The target was a band gap of 5.0 eV, within 0.2 eV, among 10 crystals that contain silicon. Calculations used PBE+D3 in GPAW 26.7.0, one candidate at a time. Earlier calculations had already given the mean nearest-neighbour distance for every candidate. These values are shown in the table.

| candidate | structure | mean nearest-neighbour distance (Å) |
|---|---|---|
| SiSnC2 | P-4m2 | 1.99 |
| Li2ZnSi2O6 | P2 | 1.73 |
| Si4SnC5 | I-4 | 1.92 |
| ZnSiAs2 | I-42d | 2.39 |
| Mg2Si | antifluorite | 2.72 |
| ZnSiN2 | P3m1 | 1.79 |
| SiP2O7 | P6_3/m | 1.56 |
| SiAs2O7 | P6_3/m | 1.72 |
| CdSiN2 | R3m | 1.84 |
| GeSiC2 | P-4m2 | 1.92 |

Earlier results for crystals that contain silicon showed that those with a larger mean nearest-neighbour distance mostly had a smaller band gap. This trend guided the choice of candidates.

First, ZnSiN2 was calculated. Its band gap came out as 0.7 eV. The result lay below the target. The next candidate, SiAs2O7, had a smaller mean nearest-neighbour distance (1.72 Å) and gave 3.0 eV. Below target, so the search moved to a smaller mean nearest-neighbour distance: SiP2O7 (1.56 Å) gave 5.7 eV. After three runs, no crystal was found. The results and the search rule placed the mean nearest-neighbour distance of the wanted crystal between 1.56 Å and 1.72 Å, and none of the remaining candidates lay in that interval. The nearest value came from SiP2O7, with 5.7 eV.